Target: an effective electron mass of 0.20 mₑ (within 0.01 mₑ) among 11 crystals that contain cadmium. Candidates are calculated one at a time with PBEsol using VASP 6.6.1. Known minimum direct gap of the candidates, from earlier calculations:

| candidate | structure | minimum direct gap (eV) |
|---|---|---|
| Be4CdSe3S2 | I-4m2 | 2.041 |
| Mg3Cd3Te4S2 | Pm | 0.777 |
| SrCdAsI | Pmm2 | 1.256 |
| Cd3HgSeS3 | P3m1 | 0.300 |
| CsCdP3O6 | R3 | 3.276 |
| ZnCdSnO4 | Pmc2_1 | 0.732 |
| Cd6Te5Se | Cm | 0.526 |
| MgCdTeSe | Pmm2 | 1.149 |
| GaIn3Cd2O8 | R-3m | 1.012 |
| Mg3Zn4CdO8 | Pm | 0.854 |
| MgCd3Te2Se2 | P3m1 | 0.479 |

Within crystals that contain cadmium, earlier data link a larger minimum direct gap with a larger effective electron mass in most cases. This guides the choice, and the rule is not applied beyond crystals that contain cadmium.

1. Cd3HgSeS3 comes first and gives 0.05 mₑ.
2. Too low: the search moves to a larger minimum direct gap, choosing Mg3Cd3Te4S2 (0.777 eV). The result is 0.15 mₑ.
3. A linear estimate through the last two points gives a minimum direct gap of about 1.016 eV, so GaIn3Cd2O8, at 1.012 eV, is next. It yields 0.16 mₑ.
4. Drawing a straight line through the last two results gives a minimum direct gap near 1.952 eV. Be4CdSe3S2, with 2.041 eV, is the closest left and gives 0.34 mₑ.
5. By linear estimate from the last two results, the target lies near a minimum direct gap of 1.241 eV. The closest remaining candidate, SrCdAsI at 1.256 eV, gives 0.20 mₑ.

This matches the target of 0.20 mₑ within the tolerance, so the crystal is the one looked for.